The aim is a strain normal to the plane of 1.697 % (tolerance 0.300 %) for Sr2HfTiO6 (Pmm2), to be reached by varying the biaxial strain in the (001) plane. Calculations use PBEsol in VASP 6.6.1. Calculations are available only at -3, -1.5, +1.5 and +3 %.

The first run, at +1.5 %, gives -0.999 %.

-1.5 % is chosen next because the value is too low and a crystal that is stretched in a plane usually gets thinner across it. This run gives 1.516 %. The search is complete after two runs, since this value matches the target within the tolerance.